# Ti2CN (R-3m): setting the transverse strain by strain along [0001] under uniaxial stress

The task: find the strain along [0001] under uniaxial stress at which the transverse strain of Ti2CN (R-3m) comes to 0.21 %, within 0.04 %. The runs use PBEsol in VASP. We may pick from -1.6, -0.8, +0.8 and +1.6 %. No other setting can be run.

First try: +1.6 %. This gives -0.36 %.
We know that a crystal that is stretched in one direction usually shrinks across it. The current value is too low. This points to +0.8 % as the next setting. The result is -0.18 %.
The linear estimate from the last two runs is -0.93 %. Nearest to that is -0.8 %, which gives 0.19 %.
The result matches 0.21 % within the tolerance. We stop here.